### Tuning the volume per atom of MoSn4S10 (P-3m1) by pressure

Using the unnamed code with rVV10, we search for the pressure giving MoSn4S10 (P-3m1) a volume per atom of 20.183 Å³, within 0.100 Å³. We can run at 0, 2, 4 and 6 GPa only.

First, at 0 GPa: 22.561 Å³. Next comes 4 GPa, chosen because pressure lowers the volume per atom and the value so far is too high. This run gives 20.712 Å³. The linear estimate from the last two runs is about 5.1 GPa. At 6 GPa, the nearest setting available, the result is 20.119 Å³. The target of 20.183 Å³ is thus met within the tolerance after three runs.